I search for the thickness of a film with (001) faces at which the band gap of CaC2 (I4/mmm) comes to 3.00 eV, accepting a deviation of 0.03 eV. Each run is an HSE06 calculation in VASP 6.6.1. All structures were first relaxed with r2SCAN, and I used them as they were. Runs are only possible at 6.3, 9.5, 12.7 and 15.8 Å.

Starting at 9.5 Å, I get 3.15 eV.

The value is above the target. To learn which direction lowers it, I run a second point at 12.7 Å and get 2.99 eV.

The result lies within the tolerance, and I end the search.